## A target volume per atom among crystals of space group R3m that contain oxygen

Which crystal, of 11 crystals of space group R3m that contain oxygen, reaches a volume per atom of 11.123 Å³, within 0.200 Å³? Candidates are calculated singly with PET-OMat-S in UPET 0.3.1.

Candidates with their known mean atomic mass:

| candidate | mean atomic mass (u) |
|---|---|
| YH3C3O6 | 17.2 |
| BaCeO2F2 | 57.9 |
| ZnAlAuO4 | 50.5 |
| VGa3O7 | 33.8 |
| MgFe4NiO8 | 31.0 |
| Hf2WSiO8 | 58.1 |
| FeSbO3 | 45.1 |
| RuBiO3 | 71.6 |
| ScZnAlO4 | 28.8 |
| CaMgFe4O8 | 29.7 |
| MnBiO3 | 62.4 |

In earlier results for crystals of space group R3m that contain oxygen, mean atomic mass and volume per atom mostly rise together. A candidate with a higher mean atomic mass is therefore expected to have a larger volume per atom.

Starting with RuBiO3 gives 13.418 Å³. Above the target. MnBiO3 has a lower mean atomic mass, 62.4 u, and gives 13.305 Å³. The result exceeds the target, so a crystal with a lower mean atomic mass follows. BaCeO2F2, with 57.9 u, gives 16.929 Å³. The result for BaCeO2F2 moved away from the target, against the rule of thumb. So the mean atomic mass is not all that counts. The search continues. Since the value is too high, VGa3O7 is tried next for its lower mean atomic mass of 33.8 u. It gives 12.476 Å³. The last two results, joined by a straight line, reach the target at a mean atomic mass of about 26.5 u. Of those left, ScZnAlO4 (28.8 u) is closest. It gives 11.136 Å³. This crystal meets the target of 11.123 Å³, and the search ends after five runs.